Selecting from crystals of space group P4/mmm that contain nitrogen by effective electron mass

Calculations with r2SCAN in the unnamed plane-wave code, done for one candidate at a time, are used to find which of 10 crystals of space group P4/mmm that contain nitrogen has an effective electron mass of 0.355 mₑ, within 0.007 mₑ.

Listed below is the band gap for each candidate, as found in earlier calculations.

\begin{tabular}{lr}
\hline
candidate & band gap (eV) \\
\hline
Sr6CSN2 & 0.34 \\
ScInN2 & 1.01 \\
YAlN2 & 0.93 \\
Y2Sc5AlN8 & 0.52 \\
Sr6SeCN2 & 0.34 \\
Y2Sc5GaN8 & 0.57 \\
Y2Sc5InN8 & 0.64 \\
Lu5Y2GaN8 & 0.51 \\
YScAl2N4 & 0.84 \\
ScAlN2 & 1.13 \\
\hline
\end{tabular}

Among crystals of space group P4/mmm that contain nitrogen, a larger band gap has mostly gone with a larger effective electron mass in earlier results, and the search uses this as a guide.

Starting with Y2Sc5AlN8, the calculation gives 0.252 mₑ. With the value below the target, YScAl2N4 is tried next for its larger band gap of 0.84 eV. The result is 0.355 mₑ. This is the crystal that was looked for, and the search ends here.